# Films with (11-20) faces that contain arsenic: selection by electron affinity

Which of 10 films with (11-20) faces that contain arsenic has an electron affinity of 4.223 eV, within 0.020 eV? To answer this, the electron affinity is computed with PBE+D3(BJ), using GPAW, for one candidate at a time. Before these calculations, the structures had been relaxed with PBEsol.

The table below lists the band gap of each candidate, taken from earlier calculations.

| candidate | crystal structure | film | band gap (eV) |
|---|---|---|---|
| AlGa2SbAs2(11-20) | P3m1 | 8.2 Å | 0.8 |
| GaAlAs2(11-20) | R3m | 18.0 Å | 0.9 |
| Ga3SbAsP(11-20) | P3m1 | 6.1 Å | 0.2 |
| Cd2AsCl(11-20) | R3m | 6.6 Å | 1.3 |
| GaInAsN(11-20) | P3m1 | 7.5 Å | 0.6 |
| In2SbAs(11-20) | R3m | 4.5 Å | 1.4 |
| Al3Sb2As(11-20) | P3m1 | 10.6 Å | 0.6 |
| AlIn2SbAs2(11-20) | P3m1 | 8.7 Å | 1.0 |
| AlInSbAs(11-20) | R3m | 8.6 Å | 0.9 |
| GaIn2AsN2(11-20) | P3m1 | 5.4 Å | 0.2 |

In earlier results for films with (11-20) faces that contain arsenic, those with a larger band gap mostly had a smaller electron affinity. The search relies on this trend when choosing candidates. The search begins with AlIn2SbAs2(11-20), and the calculation gives 3.917 eV. The result lies below the target, so the search turns to Al3Sb2As(11-20), whose band gap of 0.6 eV is smaller. Its calculated value is 4.395 eV. Since the result is above the target, a crystal with a larger band gap is chosen next. This is GaAlAs2(11-20), whose band gap is 0.9 eV, and its result is 4.218 eV. That result is within the tolerance, so this is the crystal that was sought.